# Finding the share of O replaced by N at which LaScSi2O7 (C2) reaches a target lattice parameter c

The aim of this numerical experiment is to find the share of O replaced by N at which the lattice parameter c of LaScSi2O7 (C2) reaches 4.691 Å, within 0.002 Å, using r2SCAN calculations in VASP. Runs are available at 0, 4.76, 7.14 and 14.29 % and at no other setting.

We begin at 7.14 %, where the calculation yields 4.698 Å.

Since the value is too high and a single point cannot indicate which way to proceed, a second run at 4.76 % follows. It gives 4.691 Å.

With this value inside the tolerance, the search is complete after two runs.